Which of 12 crystals of space group P2_1/c has a minimum direct gap of 1.8 eV, within 0.2 eV? To answer this, the minimum direct gap was calculated for one candidate at a time with HSE06@PBE in GPAW 26.7.0. The geometries used here come from an earlier relaxation with PBEsol.

The mean atomic mass is already known for every candidate and is listed below.

| candidate | mean atomic mass (u) |
|---|---|
| HfSnO4 | 60.2 |
| PtI2 | 149.6 |
| Sn2As2O7 | 45.4 |
| RbAuCl4 | 70.7 |
| LuPO4 | 45.0 |
| BiSbO4 | 65.8 |
| ZrHfO4 | 55.6 |
| CsInTe3 | 126.1 |
| LiBO2 | 12.4 |
| LiLa2TaO6 | 56.2 |
| NbSbO4 | 46.4 |
| KLa2TaO6 | 59.4 |

Among crystals of space group P2_1/c, a higher mean atomic mass has mostly gone with a smaller minimum direct gap in earlier results, and the choice of candidates follows this trend. The search opens with LuPO4, whose minimum direct gap comes out at 7.7 eV. Too high. A crystal with a higher mean atomic mass is chosen, PtI2 (149.6 u), and gives 1.9 eV. This matches 1.8 eV within the tolerance, and the search ends with this crystal.